**Finding the pressure at which NbMoN2 (R-3m) reaches a set change in volume per atom**

At which pressure does the change in volume per atom of NbMoN2 (R-3m) reach -2.159 %, within 0.200 %? PBEsol calculations in VASP answer this. Only the settings 3, 6, 9 and 12 GPa can be computed.

Run one, at 12 GPa: -3.190 %. Since the first run sat at the edge of the available settings and fell short of the target, the search can move in one direction only. 9 GPa comes next and yields -2.444 %. That moved toward the target but fell short, so the search continues to 6 GPa, which gives -1.672 %. No setting meets the tolerance. The results for 6 GPa and 9 GPa bracket the target of -2.159 %, but neither lies within tolerance. The closest is 9 GPa, at -2.444 %. A straight line between the two results reaches -2.159 % at about 7.9 GPa.